The target is a maximum zone-centre phonon frequency without LO shift of 145.9 cm⁻¹ for LaAs (rock salt), within 2.0 cm⁻¹, and the variable to adjust is the biaxial strain in the (001) plane. Each run was a calculation with PBE in VASP 6.6.1. Only a fixed set of settings was available for the calculations, namely -3.6, -2.4, -1.2 and 0 %, so the answer has to be one of these.

I started at 0 %, which gives 120.5 cm⁻¹. The first run used the setting at one end of the available range, and the value it gave was too low. This meant that only the settings on one side of it were left to try, so the next run used -2.4 %, which gave 146.7 cm⁻¹. The result is within the tolerance of the target, so the search finished after two runs.